Sought: the strain along [100] under uniaxial stress at which the volume per atom of HfSnS4 (Cmmm) reaches 22.61 Å³, within 0.02 Å³. This is answered by calculations with PBEsol in VASP 6.6.1. Only the settings -1.5, -0.75, 0, +0.75 and +1.5 % can be used for runs.

The first run is made at 0 %. Result: 22.49 Å³. The value so far is too low. Since stretching a crystal usually gives it more volume, +0.75 % was run next. It gave 22.62 Å³.

With this, the target of 22.61 Å³ is matched within the tolerance. The search ends here. For exactly 22.61 Å³, interpolation gives about +0.692 %.